I looked for the pressure at which SnS2 (CdI2 type) has a volume per atom of 20.5 Å³, allowing 0.2 Å³ either way, using PBEsol in the unnamed code. The calculations can only be carried out at -2, -1, 0, 0.7, 1.5, 3 and 7.5 GPa, so the answer is limited to these settings.

I began at 0 GPa, which gave 21.1 Å³.

It is known that pressure lowers the volume per atom. As the value was too high, the next run used 3 GPa, and the result was 19.9 Å³.

Drawing a straight line through the last two results, one arrives at about 1.50 GPa. The closest setting available is 1.5 GPa, and it gave 20.4 Å³.

With this result the target is met within the tolerance, after three runs.

All runs referred to so far appear in the table below, in the sequence in which they were performed.

| pressure (GPa) | volume per atom (Å³) |
|---|---|
| 0 | 21.1 |
| 3 | 19.9 |
| 1.5 | 20.4 |